**Search for the biaxial strain in its plane at which InAsS4 (single layer) reaches a target work function**

The target is a work function of 6.26 eV for InAsS4 (single layer), with an accepted deviation of 0.01 eV. The required biaxial strain in its plane is found from a series of PBE+D3 calculations in VASP. The geometries are those obtained from an earlier relaxation with PBE. Runs are possible at the following settings only: 0, +1, +2 and +4 %.

At 0 %, a value of 6.16 eV is obtained in the first run. The first run was made at the extreme setting of the range, and the value obtained there was too low. Only settings on one side remain, so +1 % is run next. It gives 6.21 eV. A linear estimate places the target at about +2.0 %. Since +2 % is the nearest setting available, the next run is made there, with a result of 6.27 eV. This is within the tolerance around the target of 6.26 eV, and the search is ended after three runs.